Crystals that contain mercury: looking for a suitable band gap

To find a crystal with a band gap of 1.405 eV (within 0.060 eV) among 10 crystals that contain mercury, I ran WC calculations in Quantum ESPRESSO, one candidate after another. These calculations start from structures relaxed earlier with r2SCAN. For guidance, the table below gives the known mean atomic mass of each candidate.

```
candidate	structure	mean atomic mass (u)
Cs2Y2Hg2Se5S	Amm2	106
HgSn2C3N6	C2/m	47
Hg5Te4Se	I4/mmm	159
Y3Mg3Ag2Hg	Amm2	84
CdHgS2	Pmc2_1	94
Zn4Hg2TeSe5	P3m1	99
HgSe	wurtzite	140
Na2HgSiO4	C222_1	42
Mg5HgS6	P3m1	43
Cd2HgC3N6	C2/m	45
```

Past results for crystals that contain mercury show the mean atomic mass and band gap moving in opposite directions for the most part, with a higher mean atomic mass generally meaning a smaller band gap. That shaped the order of the search.

For HgSe, the first candidate, the band gap came out as 0.000 eV. The value falls short, which calls for a lower mean atomic mass. HgSn2C3N6, with 47 u, gave 1.444 eV. This crystal fits the target, so no further candidates needed checking.